The task is to pick, from 14 crystals that contain titanium, one with a formation energy of -2.564 eV/atom, allowing 0.100 eV/atom either way. The formation energy of each candidate is calculated with PBEsol in VASP, one at a time. We do not need to calculate the mean atomic mass, because it is already known for all candidates, and the table lists it.

| candidate | structure | mean atomic mass (u) |
|---|---|---|
| Ti3CO8 | R3m | 24 |
| TiCo8Mo3 | P-4m2 | 67 |
| Ti4AlBiC2 | P-6m2 | 56 |
| Ti6CN5 | P2/m | 31 |
| ZrHfTi2N4 | P4/mmm | 53 |
| TiAs | rock salt | 61 |
| Ti3Al4 | C2/m | 36 |
| ZrTi3N2 | Amm2 | 44 |
| HfTiSn2O8 | C2/m | 49 |
| TiTa3C4 | Cmmm | 80 |
| TiPd3Si3Ge | Pm | 66 |
| Sc2TiN2O2 | P-6m2 | 28 |
| ZrTiO4 | P2_1 | 34 |
| KLaTi2O6 | I-42m | 37 |

For crystals that contain titanium, earlier results show that the mean atomic mass and the formation energy mostly rise together, so that a higher mean atomic mass goes with a higher formation energy. We used this trend to pick the next candidate.

1. We start with ZrTi3N2. Its formation energy is -1.428 eV/atom.
2. The result is above the target. Following the rule of thumb, we turn to a lower mean atomic mass and try Ti3CO8 (24 u), which gives -2.488 eV/atom.

This crystal is therefore the one we set out to find, with -2.564 eV/atom as the target, and no further candidates needed checking.